**Finding the biaxial strain in the (100) plane that gives PdSn (Pnma) a chosen density**

This part searches for a value of the biaxial strain in the (100) plane that brings the density of PdSn (Pnma) to 10.001 g/cm³. Results within 0.010 g/cm³ count as a match. The method is PBEsol, and the program is VASP. Results can be computed for -2, -1, 0, +1 and +2 %, but not for any other setting.

The first run, at 0 %, gives 9.850 g/cm³. So far the result is too low. Since stretching a crystal usually lowers its density, the next setting should be −1 %. The run with −1 % gives 9.924 g/cm³. A straight line through the last two runs reaches the target at about −2.0 %. The nearest available setting is −2 %. It gives 10.000 g/cm³. The result matches 10.001 g/cm³ within the tolerance. So the search stops after three runs.